## A screen of crystals of space group P4/nmm for a chosen volume per atom

We search 10 crystals of space group P4/nmm for a volume per atom of 20.611 Å³, within 0.200 Å³, and calculate the volume per atom for one candidate at a time with PBE in Quantum ESPRESSO 7.5. For every candidate, the mean atomic mass is already known. The table shows these values.

```json
[
  {"candidate": "SrPd2As2", "mean atomic mass (u)": 90.06},
  {"candidate": "Ag2HBr", "mean atomic mass (u)": 74.16},
  {"candidate": "SrZnAsF", "mean atomic mass (u)": 61.73},
  {"candidate": "Be2CdGe2", "mean atomic mass (u)": 55.14},
  {"candidate": "FeAgAs", "mean atomic mass (u)": 79.55},
  {"candidate": "SrNi2As2", "mean atomic mass (u)": 70.97},
  {"candidate": "BaBrF", "mean atomic mass (u)": 78.74},
  {"candidate": "TiAg", "mean atomic mass (u)": 77.87},
  {"candidate": "MnFeAs", "mean atomic mass (u)": 61.90},
  {"candidate": "SrPt2As2", "mean atomic mass (u)": 125.52}
]
```

Earlier results for crystals of space group P4/nmm show that those with a higher mean atomic mass mostly have a larger volume per atom. I use this to guide the choice.

The first candidate is TiAg, and its volume per atom is 17.502 Å³. To raise the result, we look for a crystal with a higher mean atomic mass. SrPd2As2, at 90.06 u, gives 20.476 Å³. The search stops here, after two runs, because this crystal meets the target closely enough.